Suppose we want the mean nearest-neighbour distance of TaMo3N4 (P2/m) to be 2.1845 Å, within 0.0007 Å. At which strain along [001] under uniaxial stress does this happen? We find out through calculations with r2SCAN, run in VASP. Only 0, +0.75, +1.5 and +2.25 % are available as settings for the runs, and any answer must be chosen from among them.

The first run is made at +1.5 % and gives a value of 2.1934 Å. Because the current value is too high, we need to push it the other way. Here a basic physical fact helps: stretching a crystal usually moves its atoms apart. Following it, we choose +0.75 % and obtain 2.1889 Å.

The last two runs define a straight line that crosses the target at around +0.02 %. At 0 %, the closest setting to that, the result is 2.1845 Å. The result lies within the tolerance, which means the search is finished. Reaching 2.1845 Å took three runs.